# Biaxial strain in the (001) plane required for a target volume per atom in In2Pt8Te (P4/mmm)

Which biaxial strain in the (001) plane brings the volume per atom of In2Pt8Te (P4/mmm) to 17.190 Å³, within 0.030 Å³? MACE-MPA-0 calculations in MACE are made at several settings to find out. Runs are available only at -4.5, -3, -1.5 and 0 %.

The search starts at -1.5 %, which gives 17.347 Å³.

So far the value was too high. The next setting, -3 %, lies on the side indicated by the fact that stretching a crystal usually gives it more volume. Its result was 17.172 Å³.

The value is close enough to the target, so no further run is needed. The search took two runs.

Interpolating between the runs places exactly 17.190 Å³ at about -2.85 %.